## Candidates from films that contain iron with a target net spin moment per atom

Among 11 films that contain iron, a net spin moment per atom of 2.351 μB (tolerance 0.050 μB) is sought. Each candidate is calculated in turn with r2SCAN using the unnamed plane-wave code. The crystal structures had been relaxed beforehand with PBEsol. Earlier calculations give the density of states near the Fermi level of each candidate:

```
candidate       crystal structure                    film  DOS within 0.2 eV of the Fermi level (states/eV per atom)
MnFeCo(010)                     –  8 Å, Mn at the surface                                                       0.71
MnFeSeS(11-20)                R3m                   5.2 Å                                                       0.29
GaFe6Sn(0001)                   –  8 Å, Ga at the surface                                                       0.77
FeCo(001)                       –  8 Å, Fe at the surface                                                       0.56
Fe2Co3Ni3(111)                  –  8 Å, Co at the surface                                                       0.66
MnFe2(10-10)                P-3m1                   6.8 Å                                                       0.83
Fe6AuPt(111)                    –  8 Å, Au at the surface                                                       1.05
FeNi3(111)             Cu3Au type                   8.1 Å                                                       0.54
FeCoB(110)                   Fmmm                   3.6 Å                                                       0.37
FeP(100)                     Pnma                   7.6 Å                                                       0.71
Fe3CoNiPd(010)                 Cm                   3.6 Å                                                       0.86
```

Among films that contain iron, a higher density of states near the Fermi level mostly goes with a larger net spin moment per atom, according to earlier results. The search uses this.

The first candidate is MnFeCo(010), with a calculated net spin moment per atom of 2.734 μB.

Since the value is above the target, a candidate with a lower density of states near the Fermi level follows: FeCo(001), at 0.56 states/eV per atom. Result: 2.321 μB.

It matches the target of 2.351 μB. Search complete after two runs.